At which biaxial strain in the (001) plane does the maximum zone-centre phonon frequency without LO shift of AlP (zinc blende) reach 430.09 cm⁻¹, within 0.90 cm⁻¹? To answer this I ran calculations with PBEsol in ABINIT 10.8.3. Only the settings -2, -1, 0, +1 and +2 % can be run, and no values in between.

I began at 0 %, which gave 436.19 cm⁻¹. Since the value was too high and the direction was not yet known, I made a second run at -1 %, obtaining 443.69 cm⁻¹.

The last two runs, joined by a straight line, suggest about +0.8 %. At +1 %, the nearest setting available, the result was 432.14 cm⁻¹. This was a step in the right direction but not a sufficient one, so I went on to +2 %. It gave 427.70 cm⁻¹. The target of 430.09 cm⁻¹ falls between the results for the neighbouring settings +1 % and +2 %. Since neither result is within the tolerance, no setting qualifies. The best available is +1 %, with 432.14 cm⁻¹, and a linear estimate between the two results gives about +1.5 %.